## Screening crystals that contain calcium for a chosen minimum direct gap

The task is to find, among 11 crystals that contain calcium, a crystal with a minimum direct gap of 3.99 eV, give or take 0.08 eV. We compute the candidates one by one with MS2 in VASP. Before the calculations, the structures were relaxed with r2SCAN.

For all candidates, the mean atomic mass is known in advance:

\begin{tabular}{lr}
\hline
candidate & mean atomic mass (u) \\
\hline
Ca2PbO4 (Pbam) & 50 \\
CaCo2O4 (Cmcm) & 32 \\
BaCaZr2O6 (Cmcm) & 46 \\
Ca2ScTaO6 (P4/mmm) & 40 \\
BaCaZr2O6 (P4/mmm) & 46 \\
Ca4Te3Se (P-4m2) & 78 \\
CaCo2O4 (spinel) & 32 \\
CaI2 (Pnnm) & 98 \\
Ca2ScSbO6 (P4/mmm) & 34 \\
SrCaZr2O6 (Cmmm) & 41 \\
BaCaHf2O6 (P4/mmm) & 63 \\
\hline
\end{tabular}

Earlier results show a trend for crystals that contain calcium. A higher mean atomic mass usually comes with a larger minimum direct gap. We choose candidates with this in mind.

We calculate CaCo2O4 (spinel) first and get 2.33 eV. Since the result is too low, the next candidate has a higher mean atomic mass: Ca4Te3Se, at 78 u, giving 2.99 eV. Too low. Next is CaI2, whose mean atomic mass is higher, at 98 u. The result is 4.03 eV. This crystal fits, and the search is done after three runs.